The aim is a Young's modulus of 181.55 GPa (within 10.00 GPa) among 11 crystals of space group Fd-3m. PET-OMAD-S calculations in UPET 0.3.1 treat one candidate at a time.

The table below lists the mean nearest-neighbour distance of each candidate, known from earlier calculations.

```
candidate  mean nearest-neighbour distance (Å)
CsW2S6                                    2.51
Tl2BrCl                                   3.20
LiAl                                      2.74
LiGa                                      2.66
HfS2                                      2.53
CsW2N6                                    2.13
VW                                        2.65
NbVC2                                     2.12
Nb                                        2.84
Ti2C                                      2.09
Si3N4                                     1.81
```

Within crystals of space group Fd-3m, previous results link a larger mean nearest-neighbour distance mostly to a lower Young's modulus. The next candidate is chosen with this in mind. The calculation for NbVC2 comes first and returns 395.54 GPa. A larger mean nearest-neighbour distance is needed, and VW (2.65 Å) is calculated next, returning 176.95 GPa. Matching the target of 181.55 GPa, this crystal is the one sought, found after two runs.